The objective is to find, among 10 crystals that contain lithium, a crystal whose minimum direct gap is 5.6 eV within 0.2 eV. Each candidate is calculated separately with PBE in VASP. All crystal structures had been relaxed with r2SCAN before the present calculations were made.

The mean atomic mass of each candidate is already known and is listed below.

| candidate | mean atomic mass (u) |
|---|---|
| LiCl (rock salt) | 21.20 |
| Li4Cd2GeSnS8 (Pm) | 43.77 |
| Li2TaNbO6 (P4/m) | 38.37 |
| Li2NbSbO6 (P4/m) | 32.45 |
| Li3Al2GaO6 (C2/m) | 20.04 |
| CsLiMoS4 (F-43m) | 52.01 |
| Li5PS4Cl2 (Amm2) | 22.07 |
| Li3TaO4 (Pmn2_1) | 33.22 |
| LiBiO2 (R-3m) | 61.98 |
| Li2NbVO6 (P4/m) | 25.37 |

Within crystals that contain lithium, earlier results show a smaller minimum direct gap for most of those with a higher mean atomic mass. This serves as a guide in choosing among the candidates.

The first candidate is Li2TaNbO6, whose minimum direct gap comes out as 2.3 eV. To raise the result, the next crystal has a lower mean atomic mass: Li3Al2GaO6, at 20.04 u. Its calculation gives 5.6 eV. The crystal sought has thus been found after two runs.